Minimum direct gap of Ga2O3 (C2/m) as a function of strain along [100] under uniaxial stress

The question is which strain along [100] under uniaxial stress brings the minimum direct gap of Ga2O3 (C2/m) to 2.038 eV, within 0.010 eV. It is answered with PBEsol in VASP 6.6.1. The data set covers 0, +1.5, +3 and +4.5 % and no other settings.

The first run, at 0 %, gives 2.232 eV. The first run used a setting at one end of the range. Its result was too high. Only settings on one side are left. The next run uses +3 % and gives 2.102 eV.

A straight line through the last two runs reaches the target at about +4.5 %. The nearest available setting is +4.5 %. It gives 2.031 eV. This matches the target of 2.038 eV within the tolerance. The search stops after three runs.